Screening crystals that contain hafnium by longitudinal speed of sound

Among 11 crystals that contain hafnium, we want the one that reaches a longitudinal speed of sound of 7.040 km/s, within 0.090 km/s. We compute the longitudinal speed of sound with PET-OMat-S in UPET 0.3.1, one crystal after another. From earlier calculations we already have the mean nearest-neighbour distance of each candidate, and we put them in a table.

```
candidate            mean nearest-neighbour distance (Å)
Hf2Nb2CN3 (Pm)                                     2.214
HfTi2TaN4 (P2/m)                                   2.172
HfTiS4 (Pc)                                        2.450
Hf3Co3SiGe2 (P-62m)                                2.524
HfTi2N3 (C2/m)                                     2.151
Hf7CN6 (R-3m)                                      2.267
Hf3Sn3N8 (R-3m)                                    2.136
HfTi2NbN4 (P2/m)                                   2.163
Hf3MoN4 (Pmn2_1)                                   2.249
HfAlC2 (P4/mmm)                                    2.214
BaHfPCl (R3m)                                      2.768
```

For crystals that contain hafnium, earlier results tell us something useful: when the mean nearest-neighbour distance is larger, the longitudinal speed of sound is mostly lower. So we let the mean nearest-neighbour distance steer the search.

Our first calculation, for HfTi2NbN4, gives a longitudinal speed of sound of 7.286 km/s.

That lands too high. We choose Hf2Nb2CN3, which has a larger mean nearest-neighbour distance of 2.214 Å, and get 6.484 km/s.

The linear estimate from our last two results points to a mean nearest-neighbour distance of about 2.179 Å. We take HfTi2TaN4, nearest at 2.172 Å, and get 6.657 km/s.

Here the search comes up empty. The rule and the data so far tell us to look for a mean nearest-neighbour distance between 2.163 Å and 2.172 Å. We go through the remaining candidates, and none of them lies there. Of all the results, the value for HfTi2NbN4, 7.286 km/s, comes nearest.